## The pressure at which Si5Ge (I-4m2) reaches the mean nearest-neighbour distance I was after

Using Tersoff in LAMMPS, I looked for the pressure at which the mean nearest-neighbour distance of Si5Ge (I-4m2) equals 2.3456 Å to within 0.0020 Å. The settings available to me were limited to 0, 1, 2 and 4 GPa.

At 0 GPa, the result is 2.3616 Å.

So far the value was too high. It is well established that pressure usually brings the atoms closer together, so the next setting to try was 2 GPa, and it gave 2.3457 Å. This falls within the tolerance, and I stopped there.